Here is our question. At which thickness of a film with (100) faces does the surface energy of NbP2 (C2/m) reach 2.41 J/m², within 0.01 J/m²? We answer it with PBEsol calculations in Quantum ESPRESSO. Keep in mind that only a few settings are available. They are 3.9, 7.7, 11.6 and 15.4 Å.

Let us start with 15.4 Å. The result is 2.45 J/m². The first run sat at one end of the range of settings, and its result came out too high. That leaves settings on one side only. The next run, at 7.7 Å, gives 2.41 J/m². This is within the tolerance. So the search stops here.